Finding the strain along [0001] under uniaxial stress that gives InCuO2 (P6_3/mmc) the minimum direct gap we want

Our goal here is a minimum direct gap of 0.689 eV for InCuO2 (P6_3/mmc), within 0.008 eV. We vary the strain along [0001] under uniaxial stress and calculate each setting with AM05 in Quantum ESPRESSO 7.5. Here the calculations cover 0, +1, +2 and +3 % and no other settings.

We begin with +2 %, which gives 0.633 eV. We're below the target, but with a single run we can't tell which direction helps. So we run at +1 % and get 0.689 eV. Close enough: the result sits within the tolerance, so the search ends here.